The search covers 16 crystals with the fluorite structure. Target: a bulk modulus of 58.5 GPa, within 9.0 GPa. Each candidate is calculated in turn, with r2SCAN in the unnamed code. Earlier calculations give the mean nearest-neighbour distance of each candidate:

```
candidate  mean nearest-neighbour distance (Å)
ZnIn2                                    2.832
VO2                                      2.040
YH2                                      2.252
ScH2                                     2.062
SnO2                                     2.194
LuH2                                     2.162
ZrO2                                     2.204
LaH2                                     2.453
MoH2                                     1.903
LiGa2                                    2.552
CoSi2                                    2.301
PbF2                                     2.564
CdF2                                     2.333
IrSn2                                    2.758
HgF2                                     2.402
TiO2                                     2.076
```

Earlier results for crystals with the fluorite structure show a trend. Those with a larger mean nearest-neighbour distance mostly have a lower bulk modulus. This guides the choice.

First up: MoH2, with a calculated bulk modulus of 219.3 GPa.

The result exceeds the target. So the search moves to a larger mean nearest-neighbour distance, picking HgF2 (2.402 Å). The result is 105.7 GPa.

By a linear estimate, the target lies near a mean nearest-neighbour distance of 2.609 Å. The next candidate is PbF2 (2.564 Å), the closest left. It gives 77.2 GPa.

Fitting a straight line to the last two points gives a mean nearest-neighbour distance of about 2.670 Å. IrSn2, at 2.758 Å, is the nearest match left. It yields 129.2 GPa.

The rule of thumb fails for IrSn2. The result moved away from the target. The mean nearest-neighbour distance is only a partial guide. As the result exceeds the target, the search turns to a crystal with a larger mean nearest-neighbour distance, namely ZnIn2 (2.832 Å), and obtains 50.0 GPa.

This is the crystal that was looked for. The search took five runs.